This section shows how the pressure needed for a volume per atom of 12.98 Å³ in Sr2RuSnO6 (I4/m) can be found by calculation. We accept a deviation of 0.04 Å³ and use SevenNet-0 in SevenNet. The calculations can be carried out only at the following settings: 0, 2.5, 5 and 10 GPa.

To begin with, we try 0 GPa, and the result is 13.27 Å³. The current value is too high. From physics we expect the following: pressure lowers the volume per atom. Following this, we continue with 2.5 GPa and obtain 13.05 Å³.

The change went the right way but fell short. A further step, to 5 GPa, yields 12.85 Å³. The search ends without a setting that meets the tolerance. The target of 12.98 Å³ lies between the results for 2.5 GPa and 5 GPa, which are neighbouring settings, but neither result is close enough. The closer of the two is 2.5 GPa, with 13.05 Å³. A straight line between the two results reaches the target at about 3.4 GPa.

Each run mentioned in this section appears in the table below, in chronological order.

```json
[
  {"pressure (GPa)": 0, "volume per atom (Å³)": 13.27},
  {"pressure (GPa)": 2.5, "volume per atom (Å³)": 13.05},
  {"pressure (GPa)": 5, "volume per atom (Å³)": 12.85}
]
```